Calculations with GPAW 26.7.0 at the PBE+D3(BJ) level were carried out candidate by candidate to find which of 9 films that contain phosphorus has an electron affinity of 3.608 eV within 0.020 eV. Structural relaxation preceded these calculations and was done with PBEsol.

Earlier calculations provide the band gap for every candidate, as summarized below.

| candidate | crystal structure | film | band gap (eV) |
|---|---|---|---|
| InP(110) | zinc blende | 12.5 Å | 1.13 |
| AlGaSbP(11-20) | P3m1 | 8.2 Å | 1.23 |
| Ga2PN(11-20) | P3m1 | 7.0 Å | 1.16 |
| AlGa2As2P(11-20) | P3m1 | 5.9 Å | 0.31 |
| AlInAsP(11-20) | R3m | 16.3 Å | 0.92 |
| Ga2AsP(010) | Cm | 17.6 Å | 1.21 |
| AlGa4InAs2P4(010) | Cm | 17.8 Å | 0.82 |
| Sb2PClO(100) | P4/nmm | 7.8 Å | 0.54 |
| Ga2InAs2P(100) | I-4m2 | 4.0 Å | 1.26 |

The choice among the candidates is guided by earlier results for films that contain phosphorus, in which a larger band gap mostly came with a smaller electron affinity. We began with InP(110), whose electron affinity comes out as 4.059 eV. With the result above the target, we turned to Ga2InAs2P(100), whose band gap of 1.26 eV is larger, and found 3.609 eV. The search therefore ends with this crystal, which is the one that was sought.